Matching a wanted ionisation energy within single layers that contain carbon

Which of 8 single layers that contain carbon has an ionisation energy of 4.781 eV, within 0.060 eV? The ionisation energy is calculated for one candidate at a time with PBEsol in VASP.

The table lists the mean nearest-neighbour distance of every candidate, taken from earlier calculations.

<table>
<tr><th>candidate</th><th>mean nearest-neighbour distance (Å)</th></tr>
<tr><td>GeC</td><td>1.8554</td></tr>
<tr><td>Si5C3</td><td>1.8554</td></tr>
<tr><td>SnC</td><td>2.0566</td></tr>
<tr><td>Si3C5</td><td>1.6018</td></tr>
<tr><td>Si7C</td><td>2.0141</td></tr>
<tr><td>VPC2</td><td>1.8724</td></tr>
<tr><td>GeSnC2</td><td>1.9035</td></tr>
<tr><td>Ge2CO2</td><td>1.8354</td></tr>
</table>

The choice of candidate follows a pattern seen earlier for single layers that contain carbon. Where the mean nearest-neighbour distance is larger, the ionisation energy is mostly lower.

The calculation for Ge2CO2, the first candidate, gives 7.537 eV. To lower the result, we choose SnC, whose mean nearest-neighbour distance of 2.0566 Å is larger. The calculation gives 4.621 eV. Based on a straight line through the last two values, the target lies at a mean nearest-neighbour distance of approximately 2.0445 Å. The closest candidate not yet calculated is Si7C, at 2.0141 Å, and its result is 4.756 eV. This result lies within the tolerance, which identifies the crystal being searched for.